### A screen of crystals that contain sulfur for a chosen maximum zone-centre phonon frequency without LO shift

To find a crystal with a maximum zone-centre phonon frequency without LO shift of 534.93 cm⁻¹ (tolerance 10.00 cm⁻¹) among 10 crystals that contain sulfur, we calculated candidates individually with r2SCAN in the unnamed plane-wave code.

The mean nearest-neighbour distance of each candidate, known from earlier calculations, is listed in the following table.

| candidate | structure | mean nearest-neighbour distance (Å) |
|---|---|---|
| MgZn3SeS3 | R3m | 2.37 |
| Hg3S2Cl2 | I2_13 | 2.56 |
| Sb4TeSO4 | Cmmm | 2.45 |
| MgCd5S6 | Cm | 2.50 |
| CdCu2SnSe3S | Cm | 2.40 |
| HgS | wurtzite | 2.57 |
| AlCu2BS4 | I-4 | 2.07 |
| Bi4TeSO4 | Cmmm | 2.53 |
| Li3PS4 | I-42m | 2.20 |
| BaCdSO | Cmcm | 2.44 |

Earlier results for crystals that contain sulfur show that those with a larger mean nearest-neighbour distance mostly have a lower maximum zone-centre phonon frequency without LO shift, and this trend guided the choice of candidates.

We began with MgZn3SeS3, whose maximum zone-centre phonon frequency without LO shift comes out as 357.62 cm⁻¹.

The result falls short of the target. Moving to a smaller mean nearest-neighbour distance, we calculated AlCu2BS4 (2.07 Å) and obtained 603.85 cm⁻¹.

Assuming a linear relation between the last two points, the target corresponds to a mean nearest-neighbour distance of roughly 2.15 Å. Among the candidates left, Li3PS4 is closest at 2.20 Å, and it yields 535.35 cm⁻¹.

The search among crystals stopped here, with the sought crystal identified after three runs.